Pressure needed for a given lattice parameter a in SrLi2SnS4 (I-42m)

We search for the pressure that brings the lattice parameter a of SrLi2SnS4 (I-42m) to 6.629 Å. The tolerance is 0.005 Å. All runs use r2SCAN in the unnamed plane-wave code. Runs are possible only at 0, 1, 2 and 3 GPa.

At 0 GPa, the first run yields 6.692 Å. So far the result is too high. Since pressure usually shortens the lattice parameters, the next run uses 1 GPa. The result is 6.658 Å. By a linear estimate, the target lies at about 1.9 GPa. The next run is at 2 GPa, the nearest available setting. It yields 6.626 Å. This is within the tolerance of the target, 6.629 Å. The search ends here, after three runs.

Here are the runs described above, listed in the order made.

<table>
<tr><th>pressure (GPa)</th><th>a (Å)</th></tr>
<tr><td>0</td><td>6.692</td></tr>
<tr><td>1</td><td>6.658</td></tr>
<tr><td>2</td><td>6.626</td></tr>
</table>